**Search for the pressure that sets the lattice parameter a of HfSiC2 (P3m1)**

At what pressure does the lattice parameter a of HfSiC2 (P3m1) reach 3.334 Å, within 0.002 Å? Calculations with PBEsol in VASP are used to answer this. Calculations are available only at 0, 2, 4 and 6 GPa.

The search begins at 0 GPa, with a result of 3.357 Å. The value so far is too high. Since pressure usually shortens the lattice parameters, the next setting is 4 GPa, which gives 3.334 Å. The target value 3.334 Å is reached within the tolerance, which ends the search.